### Locating a wanted maximum atomic spin moment among crystals that contain ruthenium

Calculations with PBE in Quantum ESPRESSO are used to search 8 crystals that contain ruthenium for one whose maximum atomic spin moment comes to 0.85 μB, allowing a deviation of 0.03 μB, with one candidate calculated at a time. The geometries were not relaxed anew here, but taken from an earlier relaxation with PBEsol. The table below gives the density of states near the Fermi level of the candidates, taken from earlier calculations.

```
candidate          DOS within 0.2 eV of the Fermi level (states/eV per atom)
Sr2RuSnO6 (I4/m)                                                        0.49
RuPbSeO3 (Amm2)                                                         0.57
Co3Ni3Ru2 (P-4m2)                                                       1.51
AlRuBi2O6 (R-3)                                                         0.43
CoRu2Mo (P-6m2)                                                         1.08
HfRuPb2O6 (I4mm)                                                        0.29
FeRuBi2O6 (R3)                                                          0.61
AgRu (Cmmm)                                                             1.07
```

Among crystals that contain ruthenium, a higher density of states near the Fermi level has mostly gone together with a larger maximum atomic spin moment in earlier results, which provides a guide for the search.

The first candidate is Co3Ni3Ru2, and its maximum atomic spin moment is calculated to be 1.46 μB. The result is too high, so a candidate with a lower density of states near the Fermi level is needed, and AgRu, at 1.07 states/eV per atom, gives 0.84 μB. This is accordingly the crystal that the search set out to find.